The target is a lattice parameter a of 5.03 Å for GeS (rock salt), within 0.01 Å. To find the pressure that gives it, runs with LDA in CP2K 2026.2 were made. Calculations can only be run at 0, 5, 10 and 15 GPa.

With the first setting, 0 GPa, the value is 5.29 Å.
Because pressure usually shortens the lattice parameters, a value that is too high calls for a move toward 5 GPa. The run there gives 5.19 Å.
A straight line through the last two runs reaches the target at about 13.0 GPa. The nearest available setting is 15 GPa, which gives 5.03 Å.
That is close enough to 5.03 Å, so the search stops after three runs.